### Identification of a crystal with a specified maximum zone-centre phonon frequency without LO shift among crystals that contain lanthanum

Among 8 crystals that contain lanthanum, a crystal with a maximum zone-centre phonon frequency without LO shift of 140.4 cm⁻¹ (tolerance 20.0 cm⁻¹) was sought. Each candidate was calculated in turn with PET-OMAD-S in UPET.

The mean atomic mass was known for each candidate in advance:

| candidate | structure | mean atomic mass (u) |
|---|---|---|
| LaIr2Si2 | I4/mmm | 115.9 |
| LaAlSi | I4_1md | 64.7 |
| LaNi2B2C | I4/mmm | 48.3 |
| La8Se | P-62m | 132.3 |
| LaSc2AlN4 | P2/m | 39.0 |
| LaGaO3 | R-3c | 51.3 |
| La2WO6 | Ccce | 62.0 |
| LaPd2Si2 | I4/mmm | 81.6 |

The candidates were ordered using a trend found in earlier results for crystals that contain lanthanum: those with a higher mean atomic mass mostly had a lower maximum zone-centre phonon frequency without LO shift. The search started with LaAlSi, which gave 411.6 cm⁻¹. Too high. The next candidate, LaPd2Si2, had a higher mean atomic mass (81.6 u) and gave 359.1 cm⁻¹. To bring the value down, a higher mean atomic mass was needed. LaIr2Si2, at 115.9 u, was calculated and returned 404.7 cm⁻¹. For LaIr2Si2, the value went the wrong way despite the mean atomic mass. Other factors evidently played a part, and the search went on. To bring the value down, a higher mean atomic mass was needed. La8Se, at 132.3 u, was calculated and returned 148.3 cm⁻¹. The result met the target of 140.4 cm⁻¹ within the tolerance, so this was the crystal being sought.